## Locating a crystal with a given volume per atom among crystals of space group Cmmm that contain selenium

Among 10 crystals of space group Cmmm that contain selenium, which one has a volume per atom of 22.8 Å³, to within 0.3 Å³? Each candidate is calculated in turn with PBEsol, using VASP.

The table below lists the mean atomic mass of each candidate, which is already known.

```
candidate    mean atomic mass (u)
Sn4TeSe3                      105
Pb4TeSe3                      149
Rb2Pt3Se2S2                   109
Ge4SeS3                        58
Sn4TeSeS2                      93
Ge4TeSe3                       82
HfVSe4                         91
NbCrSe4                        77
RuPbSe4                       104
MoSeO4                         40
```

Among crystals of space group Cmmm that contain selenium, a higher mean atomic mass has mostly gone with a larger volume per atom in earlier results. This helps us decide which candidate to try.

For Ge4SeS3, the first candidate, the calculated volume per atom is 19.6 Å³.

This is too low, so the next candidate should have a higher mean atomic mass: NbCrSe4, with 77 u. It gives 21.4 Å³.

To bring the value up, we pick a crystal with a higher mean atomic mass: Ge4TeSe3, at 82 u. This gives 22.6 Å³.

This crystal meets the requirement, so no further candidates need to be checked.